We look for the pressure at which CuAu (P4/mmm) has a mean nearest-neighbour distance of 2.6476 Å. A deviation of up to 0.0030 Å is accepted. Each run is a PBEsol calculation with VASP 6.6.1. Runs are only possible at 0, 3, 6, 9 and 12 GPa.

Run 1 is at 12 GPa and gives 2.6215 Å.

The last result is too low. The relevant physics is that pressure usually brings the atoms closer together. 6 GPa lies on the side this suggests. Its result is 2.6469 Å. That is within the tolerance of the target. The search ends here.